This search finds the biaxial strain in the (001) plane that brings the strain normal to the plane of Sr2MnO3 (C2/c) to −0.97 %, with a tolerance of 0.20 %. All runs were done with rigid-ion Morse in LAMMPS 22 Jul 2025. Keep in mind that the calculations are available at -2, -1, +1 and +2 % and at no other settings.

At −1 %, the result is 1.02 %.

The current value is too high, and a crystal that is stretched in a plane usually gets thinner across it. This points to +1 % as the next setting. The run gives −0.99 %.

That meets the target within the tolerance, which ends the search after two runs.